Locating the pressure at which TiRu (CsCl type) attains a prescribed Fermi velocity

We ask what pressure brings the Fermi velocity of TiRu (CsCl type) to 7.70 ×10⁵ m/s, allowing a deviation of 0.01 ×10⁵ m/s. The answer is sought through calculations with LDA in Quantum ESPRESSO. It should be kept in mind that the available settings are restricted to 0, 1.5, 3, 4.5 and 6 GPa, and no calculation can be performed between or beyond them.

The search opens with a run at 0 GPa, which gives 7.52 ×10⁵ m/s. The search began at an end of the available settings, where the result proved too low. With every remaining option on the opposite side, the natural next step was 1.5 GPa, and it produced 7.57 ×10⁵ m/s. The last two runs, joined by a straight line, suggest that the target is reached at about 5.4 GPa. We therefore take 6 GPa, the nearest setting, and obtain 7.70 ×10⁵ m/s. That is close enough to 7.70 ×10⁵ m/s, so no further run is needed.